Aim: among 9 crystals that contain lead, find one with a band gap of 1.28 eV (tolerance 0.08 eV). Each candidate is calculated in turn with LDA (VWN), using FLEUR MaX-R8.1. The crystal structures used here come from relaxations done with r2SCAN. Candidates with their known mean atomic mass:

```
candidate,mean atomic mass (u)
PbTiO3 (P4mm),61
HfAl2PbO6 (R32),54
HfSnPb2O6 (P4mm),81
SnPb2Te2Se (P-3m1),145
CsPbBr3 (cubic perovskite),116
Ba2ZrPbO6 (Fm-3m),67
CsPbCl3 (cubic perovskite),89
Pb2TeS (R-3m),144
CsPbF3 (cubic perovskite),79
```

For crystals that contain lead, a higher mean atomic mass has mostly gone with a smaller band gap in earlier results. This guides the choice here.

Run 1: SnPb2Te2Se, with a band gap of 0.29 eV. Too low, so next a crystal with a lower mean atomic mass: CsPbCl3 (mean atomic mass 89 u), which gives 1.89 eV. The last two results, joined by a straight line, meet the target at a mean atomic mass of about 110 u. Of the remaining crystals, CsPbBr3 (116 u) is closest. It gives 1.53 eV. From a linear estimate the target should lie at a mean atomic mass of about 135 u. The nearest candidate still untried is Pb2TeS, at 144 u, which gives 0.51 eV. No crystal found. From what has been calculated, and from the rule the search followed, a suitable crystal ought to have a mean atomic mass somewhere between 116 u and 144 u. None of the candidates not yet tried sits in that interval. The nearest value obtained was that of CsPbBr3, 1.53 eV.